## A crystal with a prescribed minimum direct gap from among crystals that contain carbon

The question here is which of 12 crystals that contain carbon has a minimum direct gap of 3.087 eV, to within 0.200 eV. I calculated the minimum direct gap of the candidates one after another with HSE06, using VASP. Before these calculations, I had relaxed all structures with LDA. The candidates and their known mean atomic masses are shown in the table below.

<table>
<tr><th>candidate</th><th>mean atomic mass (u)</th></tr>
<tr><td>B4C (R-3m)</td><td>11.05</td></tr>
<tr><td>Al2CO (P-6m2)</td><td>20.49</td></tr>
<tr><td>SiC (wurtzite)</td><td>20.05</td></tr>
<tr><td>In2CS (P3m1)</td><td>68.43</td></tr>
<tr><td>Y3C2Br (P-3m1)</td><td>61.77</td></tr>
<tr><td>SiC (zinc blende)</td><td>20.05</td></tr>
<tr><td>Si2CO6 (C222)</td><td>18.24</td></tr>
<tr><td>Na2PdC2 (P-3m1)</td><td>35.28</td></tr>
<tr><td>In2CS (R3m)</td><td>68.43</td></tr>
<tr><td>CO2 (Fd-3m)</td><td>14.67</td></tr>
<tr><td>SnC (wurtzite)</td><td>65.36</td></tr>
<tr><td>TiSi7C8 (P3m1)</td><td>21.28</td></tr>
</table>

Among crystals that contain carbon, a higher mean atomic mass has in earlier calculations mostly gone together with a smaller minimum direct gap, and I relied on this to choose the next candidate.

The first candidate was CO2, for which I obtained a minimum direct gap of 6.015 eV. That is too high. Moving to a higher mean atomic mass, I calculated Na2PdC2, whose mean atomic mass is 35.28 u, and found 1.600 eV. The value falls short of the target. I therefore chose a candidate with a lower mean atomic mass, namely TiSi7C8 (21.28 u), and obtained 2.333 eV. The result lies below the target, which calls for a lower mean atomic mass. I took Si2CO6, at 18.24 u, and its calculation gave 8.054 eV. The result lies above the target, which calls for a higher mean atomic mass. I took SiC (wurtzite), at 20.05 u, and its calculation gave 5.135 eV. Since the result is above the target, the next candidate was Al2CO, with a higher mean atomic mass of 20.49 u. This gave 3.168 eV. This crystal is therefore the one I was looking for.